At which share of Hg replaced by Cd does HgS (zinc blende) attain a volume per atom of 25.67 Å³, within a tolerance of 0.03 Å³? Calculations with PBE in SIESTA 5.4.2 are used to answer this. Calculations are available only at the following settings: 0, 25, 50, 75 and 100 %.

At 25 %, the starting point, the calculation returns 26.10 Å³.
As the value is too high and its dependence on the setting is not yet known, the next run is made at 75 %, with the result 25.82 Å³.
The change was in the correct direction but insufficient. Continuing to 100 % gives 25.68 Å³.
As this lies within the tolerance, the search terminates here.